For Ba3AsPO8 (R3m), the goal is a volume per atom of 16.223 Å³ within 0.020 Å³, and the strain along [0001] under uniaxial stress that gives it is sought through PET-OMat-S calculations in UPET 0.3.1. The available settings were limited to 0, +1.5, +3 and +4.5 %.

A first run is made at 0 % and gives 15.980 Å³.

The value so far is too low. Since stretching a crystal usually gives it more volume, the next setting is +3 %, which gives 16.228 Å³. Here the target of 16.223 Å³ is met within the tolerance, after two runs in total.